Using r2SCAN in VASP 6.6.1, we look for the biaxial strain in the (100) plane that brings the band gap of Al2GaN3 (I4/mmm) to 3.582 eV, within 0.020 eV. What we have to work with is a fixed set of settings, namely -2.25, -1.5, -0.75 and 0 %.

Our opening run at 0 % yields 3.248 eV.

An extreme setting was tried first, and its value is too low. The search therefore moves to the remaining side, starting with -0.75 %, which yields 3.374 eV.

Drawing a straight line through the last two points puts the target near -1.99 %, so we go to -2.25 %, the closest available setting, and get 3.596 eV.

So we have hit the target of 3.582 eV within the tolerance, and it took three runs in total.

Below, the runs we just went through are gathered into a single table, kept in the order they were done.

| strain (%) | band gap (eV) |
|---|---|
| 0 | 3.248 |
| -0.75 | 3.374 |
| -2.25 | 3.596 |